# Hunting through films that contain oxygen for a target ionisation energy

My aim was a crystal with an ionisation energy of 6.00 eV, within 0.07 eV, chosen from 8 films that contain oxygen. I calculated each candidate's ionisation energy in turn with PBEsol+D3(BJ) in GPAW. I used crystal structures that had already been relaxed with LDA. Earlier calculations already give the band gap of each candidate, and I have collected them in the table below.

```
candidate,crystal structure,film,band gap (eV)
Si4SeO7(110),–,"12 Å, Se at the surface",2.5
Mg2ZnO3(100),P2_1/m,5.1 Å,1.0
GaInO3(0001),R-3,18.6 Å,1.9
Si5Se2O8(001),–,"9 Å, Se at the surface",2.3
Si4SO7(110),–,"12 Å, S at the surface",3.1
MgZnO2(11-20),R-3m,8.9 Å,1.2
BaSrCuBrO2(11-20),R3m,8.2 Å,1.6
SiO2(010),Cc,12.8 Å,1.8
```

To pick the next candidate, I leaned on a pattern seen in earlier results for films that contain oxygen: where the band gap is larger, the ionisation energy is mostly higher as well.

1. The search opens with Si5Se2O8(001), whose ionisation energy turns out to be 6.49 eV.
2. Since the value is too high, I chose GaInO3(0001), with a band gap of 1.9 eV, which is smaller. The result is 6.16 eV.
3. A straight line through the last two results puts the target at a band gap of about 1.7 eV. Of the remaining candidates, BaSrCuBrO2(11-20) comes nearest (1.6 eV), and it gives 3.04 eV.
4. The linear estimate from the last two results is a band gap of about 1.9 eV. SiO2(010), with 1.8 eV, is nearest among those left and gives 5.96 eV.

That meets the target of 6.00 eV, so this crystal is the one.